Target: a minimum direct gap of 1.97 eV, within 0.08 eV, among 11 crystals that contain zinc. Method: PBEsol in GPAW with local orbitals, one candidate per run. All calculations start from structures that were relaxed earlier with r2SCAN.

Known values of the mean atomic mass for the candidates are as follows.

| candidate | structure | mean atomic mass (u) |
|---|---|---|
| MgSc4ZnSe8 | F-43m | 64.38 |
| ZnCu2GeS4 | I-42m | 49.17 |
| ZnS | P6_3mc | 48.72 |
| Zn2BeTeSe2 | P3m1 | 70.89 |
| Mg2ZnO3 | P-6m2 | 27.00 |
| ZnPbS2 | P3m1 | 84.17 |
| MgZn2TeSe2 | P3m1 | 73.43 |
| ZnGa2S4 | I-42m | 47.58 |
| Zn2BeS3 | P3m1 | 39.33 |
| MgZnHgTe3 | Imm2 | 112.18 |
| ZnBeHgS3 | P3m1 | 61.86 |

The choice of candidates is guided by a trend seen in earlier results for crystals that contain zinc: where the mean atomic mass is higher, the minimum direct gap is mostly smaller.

1. We start with Zn2BeS3. Its minimum direct gap comes out as 2.67 eV.
2. Since the value is too high, the next crystal should have a higher mean atomic mass. The choice is MgSc4ZnSe8, at 64.38 u, and it yields 0.39 eV.
3. From the last two points, a straight line suggests a mean atomic mass of about 47.02 u. Among those left, ZnGa2S4 is closest at 47.58 u. Its result is 1.94 eV.

This crystal is the one that was looked for, so the search ends here.